## Matching a wanted minimum direct gap within crystals that contain germanium

We search 10 crystals that contain germanium for a minimum direct gap of 3.2 eV, within 0.1 eV, calculating one candidate after another with PBE+D3(BJ) in VASP 6.6.1.

This table gives the known mean atomic mass for every candidate.

```
candidate	structure	mean atomic mass (u)
K2GeBr6	P4/mnc	70.03
GeC	P6_3mc	42.32
SiGeP2	Cm	40.67
SiGeN2F2	Cmmm	27.79
SiGeN2O	Cm	28.95
GeSnO4	Cmmm	42.56
SiGe5P6	Cm	48.09
ZrGe2SnO8	Pmm2	40.27
GeO2	P4_12_12	34.88
SiGe3C4	P3m1	36.75
```

For crystals that contain germanium, earlier results point to a pattern: when the mean atomic mass is higher, the minimum direct gap is mostly smaller. We choose candidates with that in mind.

For SiGe5P6, the first candidate, the minimum direct gap is 0.5 eV.

Since that is too low, we choose SiGeN2O, with a lower mean atomic mass of 28.95 u, and obtain 4.0 eV.

From the last two results, a straight line gives a mean atomic mass of about 33.32 u. Closest among the rest is GeO2 at 34.88 u, which gives 3.3 eV.

The search stops with this crystal, since it is the one we were looking for.